Searching crystals of space group Amm2 for a target volume per atom

We look for a crystal with a volume per atom of 13.75 Å³, give or take 0.60 Å³, among 14 crystals of space group Amm2. The volume per atom is computed for one candidate after another, with PBEsol in VASP 6.6.1. The mean atomic mass of each candidate is known beforehand and is shown below.

```
candidate,mean atomic mass (u)
AlGa2InAs4,73
ZnCd2HgS4,77
Al8SiCS2N4,24
Sr3Ca3Hg4,119
Ga2In4Sb3As3,99
ZnTl,135
TaVWN3,76
ZrTi3O8,30
Si5GeC2,30
ZrTiPb2O6,65
In5Ni3Sn3Sb,102
Zn3Ga2Cd3,84
ZrNbSi4,49
YCdSn2,110
```

To pick the next candidate, it helps that in earlier results for crystals of space group Amm2, those with a higher mean atomic mass mostly had a larger volume per atom.

To start, we calculate Zn3Ga2Cd3 and get 18.02 Å³.

The value lies above the target, and ZrTiPb2O6, whose mean atomic mass of 65 u is lower, is tried next. The result is 13.59 Å³.

This crystal meets the requirement, which finishes the search after two runs.